The task is to pick from 14 crystals of four elements one whose maximum zone-centre phonon frequency without LO shift is 424.22 cm⁻¹, to within 20.00 cm⁻¹. I run HSE06 calculations in the unnamed code for one candidate after another. For each candidate I already know the mean nearest-neighbour distance from earlier calculations:

| candidate | structure | mean nearest-neighbour distance (Å) |
|---|---|---|
| Sr2ScBiO6 | R-3 | 2.17 |
| TaAl2N3O | Immm | 1.84 |
| Li2Al2SeS3 | C2 | 2.32 |
| La2TaN3O | Immm | 2.14 |
| Ba6SiGeO2 | P4/mmm | 2.90 |
| SrMnTeO6 | P312 | 1.97 |
| WMoSi2C4 | P3m1 | 1.91 |
| Al2Au2SeS3 | C2 | 2.32 |
| LuScTa2O8 | I-4m2 | 1.89 |
| Ba2LaTaO6 | C2/m | 2.18 |
| Ca2ZnWO6 | I4/m | 2.02 |
| KSrNb2O6 | P4/mmm | 2.16 |
| YGaCO | P6_3mc | 2.05 |
| BaNaTa2O6 | P4/mmm | 2.17 |

Earlier results for crystals of four elements show that those with a larger mean nearest-neighbour distance mostly have a lower maximum zone-centre phonon frequency without LO shift. I use this to choose the next candidate.

I begin with Ba6SiGeO2 and get a maximum zone-centre phonon frequency without LO shift of 322.01 cm⁻¹.

The result is below the target. Next I try Al2Au2SeS3, whose mean nearest-neighbour distance is smaller (2.32 Å), and obtain 435.87 cm⁻¹.

This crystal is the answer, and I need no further candidates.